Search for a target effective electron mass among crystals of space group Cm

A crystal with an effective electron mass of 0.351 mₑ within 0.040 mₑ is sought among 12 crystals of space group Cm. The calculations, performed one candidate at a time, employ r2SCAN in VASP. The crystal structures entering these calculations had been optimized with PBEsol. Earlier calculations provide the minimum direct gap for every candidate, as summarised in the following table.

```
candidate	minimum direct gap (eV)
Cs3Bi7Se12	0.850
K3TaNb2O9	2.763
MgTi2ZnO6	4.033
Sc2GaBiO6	2.705
AlGaIn3N5	1.182
HfTa2PbSe8	0.814
AlIn2BN4	1.035
ScAl2InO6	4.260
Mg3CdO4	2.076
Mg6TeSe2S3	2.682
AlGaIn4N6	0.760
ScGa2N3	2.627
```

Within crystals of space group Cm, a larger minimum direct gap has mostly been found together with a larger effective electron mass in previous results, and this observation informs which candidate is examined next.

The first candidate is K3TaNb2O9, with a calculated effective electron mass of 0.543 mₑ. This result is too high, so a crystal with a smaller minimum direct gap is chosen next: Mg3CdO4, with a minimum direct gap of 2.076 eV. It gives 0.327 mₑ. This crystal is therefore the one sought, and the search ends after two runs.